### Finding the strain along [001] under uniaxial stress at which HfNb2MoC4 (C2/m) reaches a target density

We look for the strain along [001] under uniaxial stress at which HfNb2MoC4 (C2/m) has a density of 9.421 g/cm³. A difference of 0.007 g/cm³ is allowed. The runs use vdW-DF-C09 in SIESTA. We can only run the calculation at -1.5, -0.75, 0, +0.75 and +1.5 %. No other settings are available.

We start at 0 %. The result is 9.455 g/cm³. From physics we know that stretching a crystal usually lowers its density. The current value is too high, so we move to +1.5 %. The result is 9.387 g/cm³. The linear estimate from the last two runs is about +0.75 %. The closest setting we can use is +0.75 %. There the result is 9.421 g/cm³. That is within the tolerance, so the search stops here.

The following table collects the runs described above. The first run made is at the top.

| strain (%) | density (g/cm³) |
|---|---|
| 0 | 9.455 |
| 1.5 | 9.387 |
| 0.75 | 9.421 |